Question: at what share of Nb replaced by Hf does the volume per atom of Nb3B2 (P4/mbm) reach 14.33 Å³, within 0.10 Å³? I answered this with HISS calculations in the unnamed plane-wave code. There are no runs outside 0, 16.7, 50, 83.3 and 100 %, so intermediate settings cannot be checked.

At 50 % the result is 13.48 Å³. The value is below target. To find the direction, a second run at 0 % gives 12.48 Å³. The last two runs, joined by a straight line, reach the target at roughly 92 %. At 100 %, the nearest possible setting, the result is 14.63 Å³. From a linear estimate the target lies at about 86 %, so next is 83.3 %, the closest available. It gives 14.26 Å³. This meets the target within the tolerance. Total: four runs.

The full list of runs, in order of execution:

<table>
<tr><th>share replaced (%)</th><th>volume per atom (Å³)</th></tr>
<tr><td>50</td><td>13.48</td></tr>
<tr><td>0</td><td>12.48</td></tr>
<tr><td>100</td><td>14.63</td></tr>
<tr><td>83.3</td><td>14.26</td></tr>
</table>